The aim is to find which of 15 crystals of space group P2_1/m has a density of 3.73 g/cm³, within 0.20 g/cm³, calculating one candidate at a time with r2SCAN in the unnamed code.

The table gives the known mean atomic mass of every candidate.

```
candidate  mean atomic mass (u)
CdSO3                        38
Ni3Te2                       86
PdPtSiGe                    101
ZrHfS4                       66
NbMo                         94
HfSnS4                       71
InBiS2                       97
Cs6InAs3                    114
HfTiS4                       59
SiSn2N4                      46
TiMo                         72
SiSn2C                       69
SrTiO3                       37
YP5                          41
YSc2N3                       37
```

Earlier results for crystals of space group P2_1/m show that those with a higher mean atomic mass mostly have a higher density. This guides the choice among the candidates.

1. A first calculation on PdPtSiGe yields 10.66 g/cm³.
2. Since the result is above the target, SrTiO3 is chosen next for its lower mean atomic mass of 37 u. Its result is 3.73 g/cm³.

The search is complete after two runs, since this crystal meets the target.